The task is to find the thickness of a film with (11-20) faces that gives ZnSiN2 (P3m1) a band gap of 1.132 eV, to within 0.010 eV. The band gap is calculated with PBE in the unnamed code. Runs are possible at 4.6, 7.7, 10.7 and 13.8 Å and at no other setting.

A first calculation at 7.7 Å gives 1.063 eV.

This is too low. One run does not show which way to go, so a second run follows at 10.7 Å. It gives 0.949 eV.

This moved the result further from the target. The opposite side is tried next, at 4.6 Å, with a result of 1.132 eV.

The result falls within the tolerance around the target. The search is complete after three runs.